**Density of states at the Fermi level of AlRu3W3Si2 (P-62m) as a function of pressure**

The target is a density of states at the Fermi level of 0.78 states/eV per atom for AlRu3W3Si2 (P-62m), within 0.01 states/eV per atom. I varied the pressure and calculated each setting with PBE in Quantum ESPRESSO. The runs are limited to 0, 2, 4 and 8 GPa.

At 0 GPa, the first result is 0.70 states/eV per atom.

Since the first run already used a setting at the end of the range, there was nowhere to go but back. Its value had been too low. I moved to 2 GPa. That run gives 0.72 states/eV per atom.

Drawing a straight line through the last two points puts the target near 8.0 GPa. The nearest setting I can use is 8 GPa. It gives 0.78 states/eV per atom.

That is close enough to the target of 0.78 states/eV per atom, and I stopped there.